At which share of In replaced by Al does the Debye temperature of ScIn3O6 (R3) reach 546.9 K, within 20.0 K? Calculations with PBEsol in VASP answer this. No settings other than 0, 33.3, 66.7 and 100 % are available for runs.

A first run at 100 % yields 865.9 K. Run one, at the limit of the range, gave too high a value, which leaves the settings on one side. Of these, 33.3 % is next and yields 540.4 K.

That is close enough to the target, so the search stops here. Exactly 546.9 K lies at about 34.6 %, by interpolation between runs.